Among 11 crystals of space group R-3 that contain oxygen, a crystal is sought whose band gap equals 1.866 eV to within 0.200 eV. Candidates are calculated one after the other with PBE in Quantum ESPRESSO 7.5. The crystal structures used here had previously been relaxed with PBEsol. Prior to the search, the mean atomic mass of each candidate is known. These values are given below.

<table>
<tr><th>candidate</th><th>mean atomic mass (u)</th></tr>
<tr><td>IClO</td><td>59.4</td></tr>
<tr><td>TiMnO3</td><td>30.2</td></tr>
<tr><td>AgBiO3</td><td>73.0</td></tr>
<tr><td>LiNbO3</td><td>29.6</td></tr>
<tr><td>NaNbO3</td><td>32.8</td></tr>
<tr><td>MgSiO3</td><td>20.1</td></tr>
<tr><td>MgTiO3</td><td>24.0</td></tr>
<tr><td>KNbO3</td><td>36.0</td></tr>
<tr><td>GaInO3</td><td>46.5</td></tr>
<tr><td>CaMnO3</td><td>28.6</td></tr>
<tr><td>TiRuBi2O6</td><td>66.3</td></tr>
</table>

For crystals of space group R-3 that contain oxygen, earlier results indicate that the band gap is mostly smaller where the mean atomic mass is higher. The choice of the next candidate follows this.

The search begins with AgBiO3, which gives 0.000 eV.

The result lies below the target. Moving to a lower mean atomic mass, the next candidate is IClO, at 59.4 u, and it gives 1.097 eV.

A straight line through the last two results puts the target at a mean atomic mass of about 49.9 u. GaInO3 comes nearest among those left, at 46.5 u. It gives 1.773 eV.

The search is complete, since this crystal meets the target, 1.866 eV.